### Searching films with (10-10) faces for a target electron affinity

Among 8 films with (10-10) faces, I looked for one with an electron affinity of 0.794 eV, within 0.050 eV. I calculated the electron affinity with RPBE in SIESTA, one candidate at a time. The geometries were relaxed with PBEsol in a separate step before I ran these calculations.

Earlier calculations give the band gap for all candidates. I list them below.

```
candidate,crystal structure,film,band gap (eV)
Ge(10-10),R-3,"6.4 Å, H-capped",1.06
MgS(10-10),P6_3mc,6.9 Å,3.31
K2GeF6(10-10),P-3m1,19.5 Å,6.16
Sr4Se3S(10-10),R-3m,6.3 Å,1.38
Ga3As2P(10-10),P6_3mc,3.4 Å,2.01
BN(10-10),wurtzite,11.0 Å,3.86
SiC(10-10),P6_3mc,"10.7 Å, H-capped",2.65
AlGa3In2As6(10-10),P31m,6.1 Å,0.89
```

The choice of candidates follows earlier results for films with (10-10) faces: there, those whose band gap is larger mostly have an electron affinity that is smaller. I started with AlGa3In2As6(10-10), whose electron affinity came out as 4.060 eV. To bring the value down, I turned to a crystal with a larger band gap. That was K2GeF6(10-10), at 6.16 eV, which gave 0.810 eV. The value is close enough to 0.794 eV, so this crystal is the one I wanted, found after two runs.